Among 10 crystals of three elements, one with a minimum direct gap of 1.174 eV within 0.100 eV is sought. The calculations use r2SCANh in the unnamed code, one candidate at a time. All structures come from an earlier relaxation with r2SCAN.

For all candidates the mean atomic mass is known in advance, as the table shows.

```
candidate,structure,mean atomic mass (u)
TaVO5,P2_1/m,45
YAl4N5,C2/m,27
Zr3Ge3N8,R-3m,43
YSc4N5,C2/m,34
InAlN2,P-4m2,42
Sc2GeTe,I-42d,73
ZnSnSb2,I-42d,107
HfSi4C5,I-4,35
In2GeTe,I-42d,107
Cd2TeSe,I-42d,108
```

Guiding the choice is a rule from earlier results for crystals of three elements: as mean atomic mass rises, minimum direct gap mostly falls. A first calculation on InAlN2 yields 2.192 eV. Since the result is above the target, ZnSnSb2 is chosen next for its higher mean atomic mass of 107 u. Its result is 0.598 eV. Too low. Next is Sc2GeTe, whose mean atomic mass of 73 u is lower, with a result of 1.156 eV. Being within the tolerance, this crystal concludes the search.